## Search over biaxial strain in the (001) plane for the target volume per atom of WSiC2 (Cm)

For WSiC2 (Cm), we vary the biaxial strain in the (001) plane and calculate the volume per atom with PBEsol in GPAW until it meets 11.37 Å³, within 0.02 Å³. The search is limited to the settings -2.4, -1.6, -0.8 and 0 %.

We start at −1.6 % and obtain 11.26 Å³. Because stretching a crystal usually gives it more volume, a result that is too low points to 0 % as the next setting. That run gives 11.51 Å³. A linear estimate from the last two runs puts the target near −0.90 %. We run at −0.8 %, the closest available setting, and obtain 11.38 Å³. That is within the tolerance, which ends the search after three runs.